### Reaching a target volume per atom in Nb3WC2 (Cm) by varying the strain along [001] under uniaxial stress

Goal: a volume per atom of 13.666 Å³ for Nb3WC2 (Cm), within 0.007 Å³, by choosing the strain along [001] under uniaxial stress. Method: r2SCAN, run in VASP 6.6.1. Runs are available only at -1, -0.5, 0, +0.5 and +1 %.

We begin at 0 %. The result is 13.635 Å³. At this point the value is too low. A known fact helps here: stretching a crystal usually gives it more volume. It points the search toward +1 %. The value for +1 % is 13.703 Å³. A linear estimate from the last two runs points to about +0.46 %. The closest setting we can use is +0.5 %. The result there is 13.668 Å³. This meets the target within the tolerance. The search took three runs.

Below, each run appears once, in the order in which it was made.

```json
[
  {"strain (%)": 0, "volume per atom (Å³)": 13.635},
  {"strain (%)": 1, "volume per atom (Å³)": 13.703},
  {"strain (%)": 0.5, "volume per atom (Å³)": 13.668}
]
```